The aim is to find the biaxial strain in the (0001) plane that brings the volume per atom of SiGe2Sn (R3m) to 27.0 Å³ with a tolerance of 0.1 Å³. Calculations are carried out at the rev-vdW-DF2 level in VASP 6.6.1. Runs are available exclusively at -3, -1.5, 0, +1.5 and +3 %, and no intermediate settings were examined.

The search begins at 0 %, where the value is 25.7 Å³. The present value is too low. Because stretching a crystal usually gives it more volume, the appropriate next setting is +3 %, and this yields 26.9 Å³. This value meets the target within the tolerance, and no further calculations are required.